The uniaxial stress of SiCO4 (I4_1md) as a function of strain along [110] under uniaxial stress

The question here is which strain along [110] under uniaxial stress gives SiCO4 (I4_1md) a uniaxial stress of 2.146 GPa, within 0.200 GPa, and we settled it with PET-OMat-S calculations in UPET. Calculations are available only at -2.4, -1.2, +1.2 and +2.4 %, so the answer is limited to these settings.

Starting at -1.2 %, we obtain -1.295 GPa. It is known that more stretching needs more tensile stress. As the value so far is too low, the search turned to +1.2 %, where the result was 1.177 GPa. From a straight line through the two latest points, the target should lie at about +2.1 %. The closest setting, +2.4 %, gives 2.282 GPa. This lies within the tolerance around the target of 2.146 GPa, so the search ends after three runs.

Taken together, the runs described above are shown in the table below in the sequence in which they were done.

| strain (%) | uniaxial stress (GPa) |
|---|---|
| -1.2 | -1.295 |
| 1.2 | 1.177 |
| 2.4 | 2.282 |